Calculations with PET-OMat-S in UPET serve to determine the biaxial strain in the (0001) plane at which YCo5 (P6/mmm) reaches a volume per atom of 13.84 Å³, within 0.02 Å³. Calculations can be carried out only at the following settings: 0, +0.75, +1.5 and +2.25 %.

The search starts at 0 %, which gives 13.70 Å³. At this stage the value is too low. Given that stretching a crystal usually gives it more volume, +1.5 % is the setting to try next, and it gives 13.95 Å³. Drawing a straight line through the last two results points to about +0.84 %. At +0.75 %, the nearest setting available, the result is 13.83 Å³. Here the result falls within the tolerance, which concludes the search.